### A search over share of W replaced by Ta for a chosen mean nearest-neighbour distance of WSiGe (Cm)

This search concerned the share of W replaced by Ta needed for WSiGe (Cm) to reach a mean nearest-neighbour distance of 2.635 Å, within 0.004 Å. The mean nearest-neighbour distance was calculated with MACE-MPA-0, using MACE 0.3.16. Only the settings 0, 25, 50, 75 and 100 % were available for the runs.

Starting at 25 %, the first result was 2.646 Å. Too high a value had been obtained, and with only one run the direction was unclear. At 50 %, the second run gave 2.673 Å. The last step had gone the wrong way, so the next run was made on the other side, at 0 %. It gave 2.625 Å. For 0 % and 25 %, two neighbouring settings, the results enclosed the target of 2.635 Å without either coming within the tolerance. I therefore recorded 0 % as the closest, with 2.625 Å. Along a straight line between the two results, the target was reached at about 12 %.